### Finding a crystal with a chosen Debye temperature among crystals of space group Pmm2

Which of these 11 crystals of space group Pmm2 has a Debye temperature of 334.6 K, to within 20.0 K? To find out, we calculate the Debye temperature for one candidate at a time, using PET-OMat-S in UPET. To guide the search, we can use the mean atomic mass, which is known for all candidates. Here it is:

| candidate | mean atomic mass (u) |
|---|---|
| Cu3SbTe4 | 102.85 |
| NiPd2Pt | 116.65 |
| Y2Sc3In3N8 | 48.07 |
| TaVCN | 64.48 |
| ZnFeNiAu | 94.22 |
| TiTa2NbN4 | 69.84 |
| FeCo2Ni | 58.10 |
| MoGeSnC | 74.83 |
| FeCoNi | 57.82 |
| Cr2TlBiO6 | 61.33 |
| NiPd2Rh | 93.61 |

Earlier calculations on crystals of space group Pmm2 show a trend that guides our choice: crystals of this kind with a higher mean atomic mass mostly have a lower Debye temperature. We start with ZnFeNiAu, whose Debye temperature comes out as 265.1 K. Since the value is too low, a crystal with a lower mean atomic mass is chosen next. This is NiPd2Rh, with 93.61 u, and it gives 337.1 K. This falls within the tolerance, so the search is complete after two runs, and this crystal is our answer.